## Crystals that contain oxygen screened for a given maximum zone-centre phonon frequency without LO shift

The maximum zone-centre phonon frequency without LO shift was to come to 715.6 cm⁻¹, within 10.0 cm⁻¹, for one of 12 crystals that contain oxygen. The candidates were calculated singly with r2SCAN+rVV10 in the unnamed code.

Earlier calculations had already given the mean nearest-neighbour distance of every candidate. These values are listed below.

```json
[
  {"candidate": "Ba2ZrTiO6 (Amm2)", "mean nearest-neighbour distance (Å)": 2.1259},
  {"candidate": "CuSnO2 (P4mm)", "mean nearest-neighbour distance (Å)": 1.9976},
  {"candidate": "MgPb3O4 (P4/mmm)", "mean nearest-neighbour distance (Å)": 2.2251},
  {"candidate": "Ca2ZrGeO6 (Amm2)", "mean nearest-neighbour distance (Å)": 1.9613},
  {"candidate": "Li2NbBiO6 (R-3)", "mean nearest-neighbour distance (Å)": 1.9561},
  {"candidate": "SrSnO2 (P4mm)", "mean nearest-neighbour distance (Å)": 2.2465},
  {"candidate": "ScPb2SbO6 (P4/mmm)", "mean nearest-neighbour distance (Å)": 2.1512},
  {"candidate": "TaAlPb2O6 (Fm-3m)", "mean nearest-neighbour distance (Å)": 2.0982},
  {"candidate": "LaBiS2O (P4/nmm)", "mean nearest-neighbour distance (Å)": 2.5172},
  {"candidate": "PbSeO3 (P2_1/m)", "mean nearest-neighbour distance (Å)": 1.8613},
  {"candidate": "PbSO4 (Pmn2_1)", "mean nearest-neighbour distance (Å)": 1.6323},
  {"candidate": "Lu2Pb2O7 (C2/m)", "mean nearest-neighbour distance (Å)": 2.0728}
]
```

The candidates were ordered using earlier results for crystals that contain oxygen: in those, a larger mean nearest-neighbour distance mostly meant a lower maximum zone-centre phonon frequency without LO shift. First, PbSO4 was calculated: 1125.8 cm⁻¹. Too high, so the search moved to a larger mean nearest-neighbour distance, choosing Ba2ZrTiO6 at 2.1259 Å. It gave 718.0 cm⁻¹. That result was within the tolerance, and the search among the crystals ended with this one.